## Finding the biaxial strain in the (0001) plane that gives ZrHf2C2N (P3m1) a chosen density

At which biaxial strain in the (0001) plane does the density of ZrHf2C2N (P3m1) come to 10.644 g/cm³, within 0.030 g/cm³? We determine this with PBE in VASP 6.6.1. Calculations are possible at -1.2, 0, +1.2 and +2.4 % and at no intermediate or further settings.

We start at 0 % and obtain 10.814 g/cm³. The value so far is too high. Since stretching a crystal usually lowers its density, the next run moves to +2.4 %, which gives 10.438 g/cm³. A straight line through the two latest results crosses the target near +1.1 %. We therefore calculate at +1.2 %, the nearest setting, and get 10.623 g/cm³. This is close enough to the target of 10.644 g/cm³, which ends the search after three runs.